Here we search for the biaxial strain in the (001) plane that gives ZrHfW4 (F-43m) a density of 14.292 g/cm³, to within 0.030 g/cm³. The calculations are done with MACE-MPA-0, using MACE. It helps to know from the start that runs are possible only at 0, +1.5, +3 and +4.5 % and at no setting in between.

The search starts at +1.5 %, where the result is 14.705 g/cm³. Let us use what we know from physics. The current value is too high, and stretching a crystal usually lowers its density. That points us toward +3 %, and the calculation gives 14.503 g/cm³.

If we draw a straight line through the last two results, it meets the target at roughly +4.6 %. We take the closest available setting, +4.5 %, and get 14.312 g/cm³. We have reached 14.292 g/cm³ within the tolerance, and the search ends here.